## Search among crystals that contain tungsten for a wanted Fermi velocity

This search went through 9 crystals that contain tungsten to find one with a Fermi velocity of 3.55 ×10⁵ m/s, within 0.10 ×10⁵ m/s, with the Fermi velocity obtained for each candidate in turn from PBEsol calculations in VASP. All structures used here had first been relaxed with LDA. For all candidates, the mean atomic mass was available in advance, as listed in the following table.

| candidate | structure | mean atomic mass (u) |
|---|---|---|
| PtW | P4/nmm | 189.5 |
| TaW3 | Fm-3m | 183.1 |
| ReW2 | Fmmm | 184.6 |
| AlW | Cmme | 105.4 |
| ZrWSiN | R3m | 79.3 |
| TiWCN | P3m1 | 64.4 |
| IrW | P4/nmm | 188.0 |
| AgW | Cmme | 145.9 |
| TaW | Cmmm | 182.4 |

Earlier results for crystals that contain tungsten showed that those with a higher mean atomic mass mostly had a higher Fermi velocity, and this guided the choice of candidates.

The first candidate was PtW, whose Fermi velocity came out at 5.84 ×10⁵ m/s.

Since the value was too high, the next candidate had a lower mean atomic mass. This was AgW, with a mean atomic mass of 145.9 u, and it gave 6.01 ×10⁵ m/s.

With AgW, the result moved away from the target although the rule of thumb suggested otherwise, so the mean atomic mass was not the only factor at work. The search continued. Because the last result was too high, ZrWSiN, with a lower mean atomic mass of 79.3 u, was calculated next and gave 3.55 ×10⁵ m/s.

That result matched 3.55 ×10⁵ m/s within the tolerance, so the search stopped after three runs.